Exercise: at which strain along [0001] under uniaxial stress does the mean nearest-neighbour distance of Mg3GaInO6 (R3m) reach 1.9709 Å, within 0.0020 Å? Calculations with MACE-MPA-0 in MACE 0.3.16 answer this. Runs are possible only at -4.5, -3, -1.5 and 0 %.

The first run, at 0 %, gives 1.9941 Å. The value is too high. We know that stretching a crystal usually moves its atoms apart, so -1.5 % is the setting to try, and it yields 1.9831 Å. The last two runs, joined by a straight line, meet the target at about -3.2 %. At -3 %, the nearest setting, the result is 1.9719 Å. This matches 1.9709 Å within the tolerance, which ends the search.

The following table summarizes every run described above, in order.

| strain (%) | mean nearest-neighbour distance (Å) |
|---|---|
| 0 | 1.9941 |
| -1.5 | 1.9831 |
| -3 | 1.9719 |